The aim is to find which of 12 crystals of space group I4_1/amd has a maximum zone-centre phonon frequency without LO shift of 125 cm⁻¹, within 30 cm⁻¹. The maximum zone-centre phonon frequency without LO shift is calculated for one candidate at a time, with LDA in CP2K.

The candidates are listed below together with their volume per atom. Each value is taken from earlier calculations.

| candidate | volume per atom (Å³) |
|---|---|
| YGaN2 | 12.0 |
| TiO2 | 11.0 |
| ZrO2 | 13.9 |
| SnO2 | 13.3 |
| Bi | 31.9 |
| YPO4 | 11.5 |
| YScN2 | 12.5 |
| ScNO4 | 9.1 |
| Sn | 26.0 |
| ScSbO4 | 12.6 |
| Ti2N | 12.0 |
| GeO2 | 10.1 |

The choice of candidates rests on earlier results for crystals of space group I4_1/amd. In these, the maximum zone-centre phonon frequency without LO shift is mostly lower where the volume per atom is larger.

Beginning with ScNO4, the calculated maximum zone-centre phonon frequency without LO shift is 940 cm⁻¹. The result is above the target. The next candidate, Sn, has a larger volume per atom of 26.0 Å³ and gives 130 cm⁻¹. This value is within the tolerance. The search thus ends after two runs with this crystal.